Target: a lattice parameter c of 6.91 Å for AlGa5Sb6 (Cm), within 0.04 Å. I vary the share of Sb replaced by P and calculate with PBE, using VASP. I can only run the calculation at 0, 16.7, 50, 83.3 and 100 %.

I begin with 16.7 % and get 7.46 Å. Too high. One run does not show which way to go, so I try 83.3 %. It gives 6.89 Å. This result is within the tolerance, so no further runs are needed. Interpolating between runs, I expect exactly 6.91 Å at about 81.0 %.